The question was which of 8 crystals of four elements would give a formation energy of −1.69 eV/atom, with a tolerance of 0.08 eV/atom. Candidates were calculated one after the other with PBE in Quantum ESPRESSO. Before the search, the mean atomic mass of every candidate was already known. The values are listed here.

| candidate | structure | mean atomic mass (u) |
|---|---|---|
| K4NaAgCl6 | Cmmm | 42 |
| Al2GaSb2As | P3m1 | 74 |
| Al4Fe2CoRh | P4/mmm | 48 |
| Ca2TiSnO6 | P4/mmm | 34 |
| K6IBrO2 | P4/mmm | 47 |
| Zr2HfSiO8 | I-4m2 | 43 |
| YAl2InN4 | Pm | 39 |
| YSc3AlN5 | Imm2 | 32 |

Previous results for crystals of four elements pointed to a higher formation energy in those with a higher mean atomic mass, and this served as the guide for the search. YAl2InN4 was taken first, and its formation energy came out at −0.94 eV/atom. The result was above the target, and we moved to a lower mean atomic mass with YSc3AlN5 (32 u), which gave −1.62 eV/atom. This was the crystal we had been looking for, and the search ended there.